# Finding the biaxial strain in the (001) plane that gives MnCoNi2 (Pmmm) a chosen mean nearest-neighbour distance

Suppose we need the mean nearest-neighbour distance of MnCoNi2 (Pmmm) to be 2.4085 Å, within 0.0010 Å. We find the biaxial strain in the (001) plane that achieves this by calculating with PBEsol in VASP at one setting after another. Keep in mind that the search is limited to the settings -2.4, -1.6, -0.8 and 0 %, because runs can only be carried out at these.

A first run at 0 % returns 2.4369 Å. The result so far is too high. Since stretching a crystal usually moves its atoms apart, the next setting should lie on the side that corrects this, so we ran -0.8 %, which gave 2.4334 Å. We are closer but not there yet. Continuing in the same direction to -1.6 %, we find 2.4290 Å. Since the last step helped but did not reach the target, we take -2.4 %, further along, and get 2.4092 Å. This meets the target within the tolerance, and the search stops here. All together, four runs were made.